Worked example: tuning the density of Hf2TlC (P6_3/mmc) through the strain along [0001] under uniaxial stress

For Hf2TlC (P6_3/mmc), we look for the strain along [0001] under uniaxial stress at which the density comes to 13.972 g/cm³, allowing a deviation of 0.030 g/cm³. Each run uses PBEsol in Quantum ESPRESSO 7.5. Calculations are available only at the following settings: -3, -1.5, 0, +1.5 and +3 %.

Starting at 0 %, the calculation yields 13.706 g/cm³.

Physics tells us that stretching a crystal usually lowers its density. With the current value too low, the search moves to -3 %, which gives 13.959 g/cm³. That value lies close enough to the target of 13.972 g/cm³, and the search stops after two runs.